# A search of crystals that contain oxygen for a prescribed band gap

This section searches 15 crystals that contain oxygen for a band gap of 4.77 eV within 0.10 eV, calculating one candidate at a time with PBE0@PBE in GPAW. All calculations use structures relaxed beforehand with r2SCAN. The table below gives the known mean atomic mass of every candidate.

| candidate | structure | mean atomic mass (u) |
|---|---|---|
| K2Y2S3O | Pm | 46 |
| La3AlO6 | Amm2 | 54 |
| SnSiO4 | P-42_1m | 35 |
| Ge2N2O | Cmc2_1 | 38 |
| SrHfAl2O6 | R32 | 42 |
| GaInO3 | R32 | 47 |
| ZnSiO3 | Imm2 | 28 |
| MgO | rock salt | 20 |
| K6Si2O7 | P2_1/c | 27 |
| K3TaNb2O9 | Amm2 | 42 |
| Ca2PbO4 | Pbam | 50 |
| SrZrO3 | cubic perovskite | 45 |
| Mg6TeSeO12 | R-3 | 27 |
| Sr4TaNbAl2O12 | I4/mmm | 44 |
| BaO2 | I4/mmm | 56 |

In earlier results for crystals that contain oxygen, the mean atomic mass and the band gap mostly move in opposite directions, a higher mean atomic mass corresponding to a smaller band gap. This trend directs the search.

The search begins with K6Si2O7. Its band gap is 6.11 eV. Being above the target, the result points to a crystal with a higher mean atomic mass. For SrHfAl2O6, with 42 u, the calculation gives 6.33 eV. The rule of thumb fails for SrHfAl2O6, whose result moved away from the target. Factors other than the mean atomic mass evidently contribute, and further candidates are examined. Being above the target, the result points to a crystal with a higher mean atomic mass. For BaO2, with 56 u, the calculation gives 4.72 eV. The crystal thus meets the target of 4.77 eV, and no further candidate is examined.